The target was a maximum zone-centre phonon frequency without LO shift of 832.9 cm⁻¹ for YAsO4 (I4_1/amd), with a tolerance of 0.6 cm⁻¹, and the setting to find was the strain along [100] under uniaxial stress. All runs used PBE in VASP 6.6.1. Runs were possible at -0.8, 0, +0.8 and +1.6 % and at no other settings.

Starting at 0 %, I got 837.0 cm⁻¹. This was too high. With only one result I could not tell which way to move, so the second run was at +0.8 %, giving 833.1 cm⁻¹. Since that was close enough to 832.9 cm⁻¹, no further runs were needed.